This work finds, by PBEsol calculations with VASP, the strain along [010] under uniaxial stress for which the volume per atom of Si9Ge (Cm) equals 20.08 Å³ to within 0.02 Å³. The accessible settings are limited to -2, -1, 0, +1 and +2 %.

A first calculation at +1 % returns 20.41 Å³. Because stretching a crystal usually gives it more volume, a result that is too high points to 0 % as the next setting. This run gives 20.30 Å³. Following a straight line through the latest pair of runs points to roughly -2.0 %. The calculation at -2 % returns 20.07 Å³. Since this matches the target of 20.08 Å³ within the tolerance, no further runs are needed.